The question is at which biaxial strain in the (001) plane the mean nearest-neighbour distance of Si7Sn (Pm) comes to 2.418 Å, within 0.001 Å. It was answered by calculations with GFN1-xTB using tblite. Calculations can be performed only at the following settings: -1.5, -1, -0.5 and 0 %.

The search was begun at 0 %, where 2.425 Å was obtained. The result up to this point was too high. This, together with the fact that stretching a crystal usually moves its atoms apart, led to −0.5 % being calculated next, and 2.421 Å was obtained. A linear estimate from the last two runs places the target near −0.87 %. The run was made at −1 %, the closest setting available, and gave 2.418 Å. This result is within the tolerance, so the search was concluded.

A complete list of the runs, arranged in order of execution, is given in the following table.

| strain (%) | mean nearest-neighbour distance (Å) |
|---|---|
| 0 | 2.425 |
| −0.5 | 2.421 |
| −1 | 2.418 |